# Finding the pressure that gives AlFe3 (Fm-3m) a target density

Target: a density of 7.21 g/cm³ ± 0.02 g/cm³ for AlFe3 (Fm-3m). The setting varied is pressure, and each run is a PBEsol calculation in VASP. The available settings are limited to 0, 2.5, 5 and 10 GPa.

A first calculation at 0 GPa returns 7.12 g/cm³. It is known that pressure raises the density. As the value at this point was too low, 2.5 GPa was chosen next and returned 7.21 g/cm³. The value is accepted, being within the tolerance, and the search ends.